Which of 11 crystals of space group R-3m that contain tungsten has a density of states near the Fermi level of 0.56 states/eV per atom, within 0.02 states/eV per atom? The density of states near the Fermi level is calculated for one candidate at a time with PBE in VASP 6.6.1.

Each candidate is listed below together with its known mean atomic mass.

| candidate | mean atomic mass (u) |
|---|---|
| Zr2Nb2WC5 | 61.22 |
| Ti4AlW2Sn | 88.11 |
| TaWGe2 | 127.51 |
| TaWSi2 | 105.24 |
| HfWC2 | 96.59 |
| W2N | 127.23 |
| ZrWC2 | 74.77 |
| Ti3WC4 | 46.94 |
| CrW4 | 157.47 |
| TaWC2 | 97.20 |
| Zr4WC5 | 60.88 |

For crystals of space group R-3m that contain tungsten, previous results indicate that the density of states near the Fermi level is mostly higher where the mean atomic mass is higher. The choice of candidates is guided accordingly.

The first candidate is TaWGe2, with a density of states near the Fermi level of 0.85 states/eV per atom.

The value lies above the target. Moving to a lower mean atomic mass, the next choice is ZrWC2 (mean atomic mass: 74.77 u), with the result 0.29 states/eV per atom.

From the last two results, a straight line indicates a mean atomic mass of roughly 100.20 u. TaWC2, whose mean atomic mass of 97.20 u is nearest among those left, gives 0.39 states/eV per atom.

On a linear estimate from the last two results, a mean atomic mass of roughly 135.33 u is required. The nearest remaining candidate is W2N, at 127.23 u, which yields 0.57 states/eV per atom.

This is the crystal that was sought, and the search ends here.